# Which of the crystals that contain selenium has the wanted density of states near the Fermi level

We searched 8 crystals that contain selenium for one with a density of states near the Fermi level of 1.162 states/eV per atom, within 0.040 states/eV per atom, computing the density of states near the Fermi level of each candidate in turn with PBEsol in the unnamed code. The table below lists the mean nearest-neighbour distance of each candidate, as known from earlier calculations.

| candidate | mean nearest-neighbour distance (Å) |
|---|---|
| CeCu2BiSe2O2 (P4mm) | 2.397 |
| ZnSe (rock salt) | 2.635 |
| IrSe2 (rutile) | 2.442 |
| BaTiSe3 (P4mm) | 2.652 |
| ZnSe (NiAs type) | 2.645 |
| BaTiSe3 (cubic perovskite) | 2.700 |
| TiSe2 (rutile) | 2.468 |
| Li2InSbSe4 (I-4m2) | 2.764 |

Earlier results for crystals that contain selenium show that those with a larger mean nearest-neighbour distance mostly have a lower density of states near the Fermi level, which guides the choice among these candidates.

A first calculation for ZnSe (rock salt) yields a density of states near the Fermi level of 0.350 states/eV per atom. The result is under the target, so the next choice was CeCu2BiSe2O2, with its smaller mean nearest-neighbour distance of 2.397 Å. It gives 1.174 states/eV per atom. The target, 1.162 states/eV per atom, is thus matched within the tolerance, and the search ends with this crystal after two runs.